Using LDA in CP2K 2026.2, we search for the strain along [1-100] under uniaxial stress at which the mean nearest-neighbour distance of Si (P6_3/mmc) equals 2.3229 Å to within 0.0007 Å. In answering this, we are restricted to the settings at which a run can be made, namely -1, -0.5, 0, +0.5 and +1 %.

Our first run is made at 0 % and returns 2.3288 Å. We know that stretching a crystal usually moves its atoms apart. With the current value too high, this points us toward -1 %, and the run there gives 2.3179 Å.

Fitting a straight line to the last two points, we expect the target at about -0.54 %, so the next run is at -0.5 %, the nearest available setting. It yields 2.3233 Å. The result therefore lies close enough to the target of 2.3229 Å, and we stop after three runs.